This section determines the biaxial strain in the (001) plane that brings the density of CdCu2GeSe4 (I-42m) to 5.719 g/cm³, to within 0.007 g/cm³, using PBEsol as implemented in Quantum ESPRESSO 7.5. Calculations are available only at the settings -2, -1, 0, +1 and +2 %.

Starting at -1 %, the calculation produces 5.802 g/cm³.

At this stage the value was too high. It is known that stretching a crystal usually lowers its density. The search therefore turned to 0 %, and the result was 5.760 g/cm³.

A linear estimate from the last two results places the target near +1.0 %. The closest setting that can be used is +1 %, and it yields 5.722 g/cm³.

That result is within the tolerance, and the search is complete after three runs.